**Adjusting pressure to reach a target band gap for NaAuC2N2 (R-3)**

This section determines the pressure for which the band gap of NaAuC2N2 (R-3) is 0.28 eV within 0.06 eV. All runs use PBEsol in VASP 6.6.1. Runs are available at 0, 2.5, 5 and 10 GPa and at no intermediate or further settings.

The run at 0 GPa is the first and gives 1.22 eV. The first run used a setting at one end of the available range, and the result was too high. Only settings on one side are therefore left, and 2.5 GPa was run next. It gave 0.67 eV. A straight line through the last two runs reaches the target at about 4.3 GPa. The nearest available setting is 5 GPa, which gives 0.31 eV. Since this is close enough to 0.28 eV, the search is complete.

The runs described above are listed in the following table in order of execution.

| pressure (GPa) | band gap (eV) |
|---|---|
| 0 | 1.22 |
| 2.5 | 0.67 |
| 5 | 0.31 |